**The biaxial strain in its plane at which GaS (single layer) reaches a target film height**

We look for the biaxial strain in its plane at which the film height of GaS (single layer) reaches 4.598 Å within 0.007 Å, and answer this with PBE calculations in VASP. Calculations are possible at 0, +1.5, +3 and +4.5 % and at no intermediate or further settings.

Our first run uses 0 % and returns 4.645 Å. A first result above the target at the outermost setting leaves only one direction open. The search therefore turns to +1.5 % and finds 4.597 Å.

This lies within the tolerance of the target, so the search ends. Between the runs, the value of exactly 4.598 Å corresponds to about +1.47 %.